The biaxial strain in the (110) plane at which the volume per atom of MoSi2 (I4/mmm) reaches 14.035 Å³, within 0.050 Å³, is sought. It is determined by calculations with PBE in VASP 6.6.1. Only the settings -2, -1, 0, +1 and +2 % can be used for runs.

The first run, at 0 %, gives 13.584 Å³. So far the value is too low. It is known that stretching a crystal usually gives it more volume, and the search is therefore moved to +1 %, where 13.811 Å³ results.

From a straight line through the two latest points, the target is expected at about +2.0 %. A run at +2 %, the nearest possible setting, gives 14.039 Å³. The tolerance is met, and no further runs are needed. In all, three runs were made.